Here 13 crystals that contain ruthenium are screened for a density of states near the Fermi level of 1.099 states/eV per atom, within 0.030 states/eV per atom. The density of states near the Fermi level of each candidate is computed separately with PBE in Quantum ESPRESSO. The following table lists the mean atomic mass, which is known for every candidate.

| candidate | mean atomic mass (u) |
|---|---|
| ZrNiRuSi2 (I-4m2) | 61.4 |
| Al4RhRu3 (Im-3m) | 64.3 |
| NiCuRu (I4mm) | 74.4 |
| SrZrRuPbO6 (Pmmm) | 58.3 |
| RuMo (WC type) | 98.5 |
| La2AlRuO6 (R-3) | 50.2 |
| Ba2TaRuO6 (Fm-3m) | 65.3 |
| TaRu2W (Pmmm) | 141.7 |
| ZnNiRuSn (P4mm) | 86.0 |
| CuRu3 (P-6m2) | 91.7 |
| Al4NiPtRu2 (Pm) | 70.5 |
| AgRhRu2 (P3m1) | 103.2 |
| TiRu (CsCl type) | 74.5 |

Among crystals that contain ruthenium, a higher mean atomic mass mostly goes with a higher density of states near the Fermi level, as earlier results show. The search uses this to choose the next candidate.

1. The first candidate is Al4NiPtRu2. Its density of states near the Fermi level comes out as 0.565 states/eV per atom.
2. Being below the target, this calls for a candidate with a higher mean atomic mass. AgRhRu2, at 103.2 u, gives 1.087 states/eV per atom.

This value is within the tolerance. The search thus ends after two runs with this crystal.